Search among crystals that contain silicon for a given volume per atom

Among 9 crystals that contain silicon, one with a volume per atom of 20.45 Å³, within 0.60 Å³, is to be found. Candidates are calculated one at a time with PBE in the unnamed code.

The mean atomic mass of each candidate is already known and is listed below.

\begin{tabular}{lrr}
\hline
candidate & structure & mean atomic mass (u) \\
\hline
Si2As3 & P-3m1 & 56.2 \\
Si4PI & P6/mmm & 45.0 \\
Zr2Si2C & P-3m1 & 50.1 \\
AgSi & P4/nmm & 68.0 \\
SiN & rock salt & 21.0 \\
ZrSi2 & Cmcm & 49.1 \\
Si2BiTe2 & P6/mmm & 104.1 \\
Mg2Si3N3 & Fmmm & 21.9 \\
Co8Si15 & R3m & 38.8 \\
\hline
\end{tabular}

The choice was guided by earlier results for crystals that contain silicon: where the mean atomic mass is higher, the volume per atom is mostly larger as well. The search starts with SiN, for which a volume per atom of 9.65 Å³ is obtained. To bring the result up, Zr2Si2C is calculated next, with a higher mean atomic mass of 50.1 u. It gives 15.89 Å³. A linear estimate from the last two results places the target near a mean atomic mass of 71.4 u. The closest remaining candidate, AgSi at 68.0 u, gives 16.83 Å³. Since the last value falls short of the target, a candidate with a higher mean atomic mass is chosen. Si2BiTe2 (104.1 u) gives 27.23 Å³. Between 68.0 u and 104.1 u is where the mean atomic mass of the wanted crystal is expected to lie, according to the results obtained and the rule followed. No untried candidate is found there, so the search is ended without a match. Of the crystals computed, AgSi came closest, at 16.83 Å³. In total, four runs were made.